Searching films with (11-20) faces that contain nitrogen for a target ionisation energy

The target is an ionisation energy of 5.215 eV, within 0.090 eV. The candidates are 11 films with (11-20) faces that contain nitrogen. Each is calculated in turn with PBEsol in Quantum ESPRESSO 7.5.

Each candidate's mean nearest-neighbour distance was calculated before. The values are listed here.

```
candidate	crystal structure	film	mean nearest-neighbour distance (Å)
Al3In2B5N10(11-20)	–	7 Å, In at the surface	1.615
CdSiN2(11-20)	R3m	9.4 Å	1.818
AlN(11-20)	wurtzite	9.3 Å	1.845
InAlN2(11-20)	R3m	9.9 Å	1.918
WMoN2(11-20)	P3m1	5.8 Å	1.952
YAlN2(11-20)	P3m1	5.2 Å	1.972
ZnSiN2(11-20)	P3m1	9.1 Å	1.763
Sr2IN(11-20)	R-3m	7.9 Å	2.640
BaHfN2(11-20)	R3m	3.6 Å	2.237
Ca2BrN(11-20)	R-3m	5.5 Å	2.450
Li3N(11-20)	P6/mmm	12.6 Å	1.947
```

Earlier results for films with (11-20) faces that contain nitrogen show a pattern. Those with a larger mean nearest-neighbour distance mostly have a lower ionisation energy. This guides the choice. The search begins with Ca2BrN(11-20). It gives 2.945 eV. This is too low. So a crystal with a smaller mean nearest-neighbour distance comes next. That is ZnSiN2(11-20), with a mean nearest-neighbour distance of 1.763 Å. It gives 5.185 eV. This crystal meets the target of 5.215 eV. The search stops here.